Search among crystals that contain titanium for a specified bulk modulus

A bulk modulus of 88 GPa, within 6 GPa, was sought among 13 crystals that contain titanium by calculating one candidate at a time with PET-OMat-S in UPET 0.3.1.

The following table gives the formation energy of the candidates, taken from earlier calculations.

```
candidate  structure  formation energy (eV/atom)
ZrTi2WSi4         Pm                       -0.59
Ti4CrN3     P6_3/mmc                       -1.29
Zr5TiN6         Pmmm                       -1.78
Ti7NiSi8          Pm                       -0.65
Ti2N           P-31m                       -1.33
TiGa2Ag      Heusler                       -0.08
ZrTi2N3         C2/c                       -1.75
HfTi2TaN4       P2/m                       -1.58
TiNb4Ru5      P4/mmm                       -0.28
TiNb2MoN4       P2/m                       -0.96
HfTi2CN2       P-3m1                       -1.52
Ti8Si7Ge        Pmmm                       -0.53
TiTaCuRu        P4mm                       -0.26
```

In the search, use was made of the tendency, seen in earlier results for crystals that contain titanium, of a higher formation energy to go mostly with a lower bulk modulus. First, Ti4CrN3 was calculated, yielding a bulk modulus of 209 GPa. The target having been exceeded, TiGa2Ag was chosen for its higher formation energy of -0.08 eV/atom. Its calculation gave 88 GPa. This crystal was therefore identified as the one sought, after two runs.